The question is which of the 12 crystals that contain germanium reaches a maximum zone-centre phonon frequency without LO shift of 632.6 cm⁻¹ within 20.0 cm⁻¹. Each candidate gets its own calculation with SevenNet-0 in SevenNet. For all candidates the mean atomic mass is known in advance.

| candidate | mean atomic mass (u) |
|---|---|
| TaVSi2Ge2 (C2) | 72.2 |
| Ge6TeSe5 (Cm) | 79.9 |
| MgAg2GeSe2S2 (Fmm2) | 66.8 |
| ZrTi2Ge3O9 (P4/mmm) | 36.6 |
| GePbSe4 (Cmmm) | 99.3 |
| Zr2GeO6 (I4/mmm) | 39.0 |
| PdPt2RuGe4 (Pm) | 111.0 |
| Hf2Si3Ge (C2) | 85.6 |
| HfGeO3 (cubic perovskite) | 59.8 |
| Co4GeP (P-6m2) | 56.6 |
| NiRuGe2 (P2_1) | 76.3 |
| Sc3Ge2N3O4 (I-4m2) | 32.2 |

For crystals that contain germanium, earlier results link mean atomic mass and maximum zone-centre phonon frequency without LO shift. A higher mean atomic mass usually comes with a lower maximum zone-centre phonon frequency without LO shift. The next candidate is chosen on this basis.

First comes NiRuGe2, with a maximum zone-centre phonon frequency without LO shift of 256.9 cm⁻¹. The value is too low. So the next pick is Zr2GeO6, whose mean atomic mass is lower, at 39.0 u. It gives 628.5 cm⁻¹. This crystal is the one sought. No further candidates need checking.